Finding a crystal with a given minimum direct gap among crystals that contain strontium

This search asks which of 11 crystals that contain strontium reaches a minimum direct gap of 3.9 eV, within 0.1 eV. We use PBE+U in SIESTA 5.4.2 and calculate one candidate at a time. Keep in mind that a different method, PBEsol, was used to relax the crystal structures before these calculations were done.

Here are the candidates with their mean atomic mass, which is known in advance.

```
candidate         structure  mean atomic mass (u)
BaSrTi2O6              Imm2                    42
Sr2HfTiO6              I4/m                    50
SrTi2PbO6             Fm-3m                    49
BaSrZr2O6              Amm2                    50
BaSrTi2O6               R3m                    42
Sr2HfSnO6              P4/m                    57
Sr2ZrTiO6              I4/m                    41
Sr2HfTiO6              P4/m                    50
Sr2TiSnO6            P4/mmm                    44
SrTiO3     cubic perovskite                    37
BaSrHf2O6             I-42m                    68
```

For crystals that contain strontium, earlier results show that the mean atomic mass and the minimum direct gap mostly rise together, so that a higher mean atomic mass goes with a larger minimum direct gap. We used this trend to pick the next candidate.

1. The first candidate is Sr2HfTiO6 (I4/m), and its minimum direct gap comes out as 3.1 eV.
2. The result is below the target. Following the rule of thumb, we turn to a higher mean atomic mass and try Sr2HfSnO6 (57 u), which gives 3.9 eV.

This is the crystal we were looking for, so the search ends here after two runs.